# Locating the pressure at which ScInN2 (I4_1/amd) reaches the wanted density

We look for the pressure that gives ScInN2 (I4_1/amd) a density of 6.81 g/cm³, to within 0.03 g/cm³, using PBEsol in Quantum ESPRESSO. We can run the calculations only at 0, 5, 10 and 15 GPa.

We begin with 15 GPa, which yields 7.00 g/cm³. The value so far is too high. Since pressure raises the density, the next run moves to 10 GPa, which gives 6.86 g/cm³. The trend is right but the step too small. We push on to 5 GPa and obtain 6.71 g/cm³. Neither 5 GPa nor 10 GPa gives a result within the tolerance of the target value, although 6.81 g/cm³ lies between them and the two settings are neighbours. 10 GPa is closer, at 6.86 g/cm³. Drawing a straight line between the two results, the target falls at about 8.3 GPa.